Among 12 crystals that contain aluminium, we want the one that reaches a formation energy of -0.3329 eV/atom, within 0.0300 eV/atom. We compute the formation energy with PBEsol in Quantum ESPRESSO, one crystal after another. The mean atomic mass is known for each crystal, and we list it below:

```
candidate             mean atomic mass (u)
BaSrAlGa3 (P3m1)                      76.9
Al3Ga3P2N4 (Cm)                       34.0
Al6GaP7 (I-4m2)                       32.0
Sc2Al3InN6 (P31m)                     30.8
AlIn3AsN3 (P3m1)                      61.0
Al3Ga2Sb3As2 (R3m)                    73.6
ScAlIn4As4N2 (P3m1)                   71.6
AlGaIn4Sb2As4 (P3m1)                  91.6
TiAl2Ag (P4/mmm)                      52.4
Al2InP2N (Pm)                         40.8
Al3In3AsP5 (P3m1)                     54.6
ScAlGa3InN6 (R3)                      40.0
```

Earlier results for crystals that contain aluminium show that those with a higher mean atomic mass mostly have a higher formation energy. We use that to pick which candidate to try.

1. The first candidate is ScAlGa3InN6, which gives -0.8096 eV/atom.
2. That is too low, so we pick a crystal with a higher mean atomic mass: ScAlIn4As4N2, at 71.6 u, which gives -0.2146 eV/atom.
3. We take a linear estimate through the last two results: a mean atomic mass of about 65.3 u. The best match left is AlIn3AsN3, at 61.0 u, which gives -0.1575 eV/atom.
4. With AlIn3AsN3, we move further from the target instead of closer. So mean atomic mass doesn't decide everything, and we go on. Since we're above the target, we try TiAl2Ag, with its lower mean atomic mass of 52.4 u. It gives -0.3319 eV/atom.

So this is the crystal we are looking for, and we stop after four runs.